## Finding the share of Si replaced by Ge that gives Si3N4 (I-43d) the wanted volume per atom

We want to find the share of Si replaced by Ge at which Si3N4 (I-43d) has a volume per atom of 11.0 Å³, give or take 0.1 Å³. To find it, we run PBEsol in VASP. We can only run the calculation at a fixed set of settings, namely 0, 16.7, 50, 83.3 and 100 %.

Our first setting is 50 %, and it gives 10.4 Å³.

That's too low, but one run doesn't tell us which way to go, so we try 0 % next. It gives 9.6 Å³.

A straight line through the last two results hits the target at roughly 87 %. The nearest setting to that is 83.3 %, which gives 11.0 Å³.

So the result falls within the tolerance, and the search is finished after three runs.